Which of the crystals of space group P4_32_12 has the wanted band gap

Question: which of 8 crystals of space group P4_32_12 has a band gap of 7.3 eV, within 0.2 eV? We calculate the band gap with r2SCAN in VASP, one candidate at a time. From earlier calculations, the mean nearest-neighbour distance of each candidate is already known:

```
candidate  mean nearest-neighbour distance (Å)
SiO2                                     1.612
Si                                       2.365
GeO2                                     1.764
CO2                                      1.373
Cu2S                                     2.272
CdP2                                     2.294
Na2Zn2O3                                 2.039
C                                        1.571
```

Earlier results for crystals of space group P4_32_12 show that those with a larger mean nearest-neighbour distance mostly have a smaller band gap. That guides the choice here.

C first. Its band gap is 5.3 eV. Too low, so we go to a smaller mean nearest-neighbour distance: CO2 (1.373 Å), which gives 7.4 eV. That fits, so the search stops with this crystal after two runs.